Question: at which share of I replaced by Br does the lattice parameter a of RbI (rock salt) reach 6.8518 Å, within 0.0200 Å? We answer it with calculations using PBEsol in Quantum ESPRESSO 7.5. The available settings are 0, 25, 50, 75 and 100 %. There are no runs at any other setting.

First run, at 0 %: 7.2924 Å.

Too high at an extreme setting means the search can only move one way. The next run uses 25 % and returns 7.1971 Å.

That moved toward the target without reaching it. The next run, further on at 50 %, gives 7.0938 Å.

Right direction, too short a step. So we go on to 75 %, which gives 6.9762 Å.

The last step helped but fell short, so 100 % next. It gives 6.8437 Å.

100 % gives 6.8437 Å, which meets the target of 6.8518 Å. That took five runs.

Interpolated between the runs, the setting for exactly 6.8518 Å is about 98.5 %.